It is to be found which of 10 crystals that contain tin reaches an effective hole mass of 0.7 mₑ to within 0.1 mₑ. For this, r2SCAN+rVV10 calculations in VASP are run on one candidate at a time. Below, the candidates are listed together with their band gap, known from earlier calculations.

| candidate | structure | band gap (eV) |
|---|---|---|
| SnPbCl4 | R-3m | 2.46 |
| PtSnS4 | P2/m | 1.20 |
| Sn4Se3S | Pm | 0.83 |
| TiSnPb2O6 | P4/mmm | 2.17 |
| Sn3Sb6Te7Se5 | P1 | 0.35 |
| GeSnTeSe | Pmc2_1 | 0.56 |
| SnSe2 | Ibam | 1.54 |
| MgSnO2 | P4mm | 1.75 |
| SnI2 | Pnma | 2.11 |
| SiSnC2 | P-4m2 | 1.37 |

The selection is guided by a trend seen in earlier results for crystals that contain tin: where the band gap is larger, the effective hole mass is mostly larger as well. A first calculation was made for SiSnC2, giving 0.4 mₑ. The value is too low. The search moves to a larger band gap. For SnSe2, with 1.54 eV, the result is 0.5 mₑ. A straight line through the last two results puts the target at a band gap of about 1.88 eV. Of the remaining candidates, MgSnO2 comes nearest (1.75 eV), and it gave 1.6 mₑ. The search has been concluded without a match. On the basis of the results obtained so far and the rule used to guide the search, the wanted crystal is expected to have a band gap between 1.54 eV and 1.75 eV, but none of the untried candidates falls in that range. The closest result, 0.5 mₑ, was obtained for SnSe2.